This search finds the share of Sc replaced by Y for which ScN (rock salt) reaches a shear modulus of 146.0 GPa, with a tolerance of 3.0 GPa. Runs use PBE in VASP. Calculations can be set up at 0, 25, 50, 75 and 100 % and at no other settings.

Starting at 100 % gives 121.0 GPa. The opening run at the end of the available range fell short of the target. With one side excluded, 50 % is tried next. It gives 131.9 GPa.

The step moved toward the target but fell short, so 25 % is next: 141.1 GPa. A linear estimate from the last two runs puts the target at about 12 %. The run at 0 %, the closest setting, gives 154.6 GPa. Look at 0 % and 25 %. No other setting lies between them. The target of 146.0 GPa falls between their results. But both results miss the tolerance. So the search ends with 25 % as the closest, at 141.1 GPa. Drawing a straight line between the two results gives about 16 %.